We seek a crystal with a shear modulus of 22.89 GPa, within 4.00 GPa, among 11 crystals that contain scandium. Each candidate is calculated in turn with PET-OMat-S, using UPET 0.3.1.

For each candidate, earlier calculations provide the formation energy. They are summarised below.

| candidate | structure | formation energy (eV/atom) |
|---|---|---|
| ScAlAs2 | R3m | −0.620 |
| YSc4N5 | C2/m | −1.899 |
| YSc3In3N7 | I4mm | −0.947 |
| ScTaRu2Si2 | Pmn2_1 | −0.759 |
| Y2ScAl2N5 | C2/m | −1.427 |
| Y3Mg4Sc | Im-3m | −0.079 |
| LiScC2 | P4/nmm | −0.345 |
| YSc2N3 | Pmmm | −1.847 |
| CaScBiTe2Se2 | P2/m | −1.103 |
| GdScSi2 | Amm2 | −0.768 |
| ScNbSi4 | I4/mmm | −0.192 |

Earlier work on crystals that contain scandium links the formation energy to the shear modulus inversely. Where the formation energy is higher, the shear modulus mostly falls. This guides the selection. The first candidate is ScNbSi4. Its shear modulus comes out as 69.92 GPa. The value exceeds the target, so the search moves to a higher formation energy. The next candidate, Y3Mg4Sc, has −0.079 eV/atom. It yields 22.32 GPa. At 22.32 GPa, the value for Y3Mg4Sc is close enough to 22.89 GPa. The search is complete after two runs.